This search looks for the share of Si replaced by Ge that brings the volume per atom of HfNiSi (half-Heusler) to 16.606 Å³, to within 0.030 Å³, using PBE calculations in VASP. Runs are available only at the following settings: 0, 25, 50, 75 and 100 %.

At 100 %, the first run yields 16.755 Å³.

With the first run at an end of the range and its value too high, only one direction is left to explore. The workflow continues with 75 %: 16.592 Å³. The result matches the target 16.606 Å³ within the tolerance, so no further runs are needed.